### Finding the pressure that gives Sn2TeS3 (C2) a desired band gap

To find out which pressure gives Sn2TeS3 (C2) a band gap of 2.53 eV, within 0.01 eV, we carry out a series of B3PW91 calculations in PySCF. All structures were first relaxed with r2SCAN and then used as they were. Calculations are available only at the following settings: 0, 0.5, 1 and 1.5 GPa.

We begin at 0 GPa and obtain 2.71 eV. Starting at the limit of the range, the first run gave too high a value. The remaining settings all lie on one side of it. Of these, 1 GPa comes next. Its run gives 2.53 eV. With 2.53 eV at 1 GPa, the target of 2.53 eV is met, and the search ends after two runs.